## Search among crystals that contain nitrogen for a specified value of the elastic constant C11

Which of 14 crystals that contain nitrogen has an elastic constant C11 of 135.7 GPa, to within 20.0 GPa, is determined by calculating one candidate after another with PET-OMat-S in UPET.

The volume per atom of each candidate, known from earlier calculations, is listed in the following table.

```
candidate	volume per atom (Å³)
TaCr3CN3 (P3m1)	9.1
Ti2NbCN2 (I4/mmm)	10.3
TaNbGa2N4 (P-6m2)	10.3
Mg3ZnN (Pm-3m)	15.7
Mn3CoN (R3m)	10.8
Ti2Mo2CN (I-4m2)	12.8
Al2Ga2SbN3 (P3m1)	14.9
Nb4CN2 (I-4m2)	12.4
Al2B2P3N (P3m1)	13.6
ZrCdSbN (P3m1)	24.9
TiAlN2 (P4/mmm)	9.2
AlIn6As2N5 (R3m)	18.4
YAlN2 (P4/mmm)	12.2
HfTaNb4N6 (P3m1)	11.2
```

Candidates were chosen with reference to earlier results for crystals that contain nitrogen, which show that a larger volume per atom mostly goes with a lower elastic constant C11. Starting with Ti2NbCN2, a value of 474.2 GPa is obtained. As the value exceeds the target, a candidate with a larger volume per atom is chosen, namely AlIn6As2N5 (18.4 Å³), which yields 118.7 GPa. This is within the tolerance of the target, 135.7 GPa, and this crystal is therefore identified as the one sought. The search ended after two runs.